# Search among crystals that contain platinum for a target bulk modulus

The aim is to find, among 11 crystals that contain platinum, one with a bulk modulus of 277.8 GPa ± 9.0 GPa. Candidates are calculated one by one with PET-OMAD-S in UPET 0.3.1.

The following table gives the volume per atom of every candidate. The values come from earlier calculations.

| candidate | volume per atom (Å³) |
|---|---|
| Al2CdPt (P-3m1) | 20.545 |
| PtRu2 (CdI2 type) | 13.906 |
| Cd7Pt3 (Im-3m) | 20.597 |
| PtRh (P4/mmm) | 14.192 |
| InPt2 (cubic Laves) | 17.603 |
| GaAgPtRu (F-43m) | 14.625 |
| Li2Cd4AuPt (R3m) | 17.223 |
| ScPt3 (Cu3Au type) | 15.412 |
| LaPt2 (cubic Laves) | 19.598 |
| InPt5P (P4/mmm) | 15.512 |
| K2PtCl4 (P4/mmm) | 28.503 |

For crystals that contain platinum, a larger volume per atom mostly goes with a lower bulk modulus. The choice of candidate follows this.

1. InPt5P is calculated first. The bulk modulus is 218.8 GPa.
2. The value is below the target, so we pick a smaller volume per atom. PtRu2 has 13.906 Å³ and gives 296.0 GPa.
3. The linear estimate for the volume per atom is about 14.285 Å³. PtRh comes closest among the remaining candidates, at 14.192 Å³. Result: 280.2 GPa.

This crystal is the one that was looked for.